Finding a wanted ionisation energy among sheets that contain molybdenum

Which of 10 sheets that contain molybdenum has an ionisation energy of 5.839 eV, within 0.200 eV? Each candidate is calculated in turn. The calculations use PBE0@PBE in GPAW 26.7.0. The structures used here come from an earlier relaxation with PBE+D3(BJ). The table below shows the band gap for each candidate. These values come from earlier calculations.

| candidate | form | band gap (eV) |
|---|---|---|
| CdMoTeO6 | single layer | 5.46 |
| MoTeSe | 4 layers | 1.49 |
| MoS2 | 2 layers | 2.43 |
| MoSe2 | 5 layers | 1.91 |
| MoTeS | 2 layers | 2.07 |
| ZrMo2O8 | single layer | 5.75 |
| WMoTe4 | single layer | 2.31 |
| WMoSe4 | 3 layers | 2.14 |
| Mo2Se3S | 2 layers | 2.22 |
| WMoS4 | 3 layers | 2.21 |

Earlier results cover sheets that contain molybdenum. In them, a higher ionisation energy usually accompanies a larger band gap. That trend guides which candidate comes next.

A first calculation for MoTeS gives 5.479 eV.

This lies below the target. The search moves to a larger band gap. The candidate is WMoTe4 (2.31 eV), and it gives 5.249 eV.

For WMoTe4, the value went the wrong way. The rule of thumb failed here. The band gap alone does not decide. The search continues. Being below the target, the result points to a larger band gap. For MoS2 (band gap 2.43 eV), the calculation gave 5.999 eV.

This is the crystal sought. The search is complete.